**Finding the biaxial strain in the (0001) plane that gives Si3N4 (P6_3/m) the wanted strain normal to the plane**

I want to find the biaxial strain in the (0001) plane at which Si3N4 (P6_3/m) has a strain normal to the plane of 0.844 %, to within 0.100 %. The runs use PBEsol in VASP. The setup allows runs at -2.4, -1.2, +1.2 and +2.4 %, with no settings in between or beyond these.

At +2.4 % the result is −0.882 %.

So far the result is too low. It is known that a crystal that is stretched in a plane usually gets thinner across it. That points to +1.2 % as the next setting, and it gives −0.473 %.

From the last two runs, a linear estimate gives −2.7 %. The closest setting available is −2.4 %, and it gives 1.172 %.

Linearly, the last two runs point to about −1.7 %. The run at −1.2 %, as close as the settings allow, gives 0.546 %.

The target of 0.844 % sits between the results for −2.4 % and −1.2 %, two neighbouring settings, and neither result is close enough. So the search stops here without a match. The closest run is −1.2 %, which gives 0.546 %. A straight line between the two results would cross the target at about −1.8 %.

The runs described so far are listed below in the order in which they were done.

| strain (%) | normal strain (%) |
|---|---|
| 2.4 | −0.882 |
| 1.2 | −0.473 |
| −2.4 | 1.172 |
| −1.2 | 0.546 |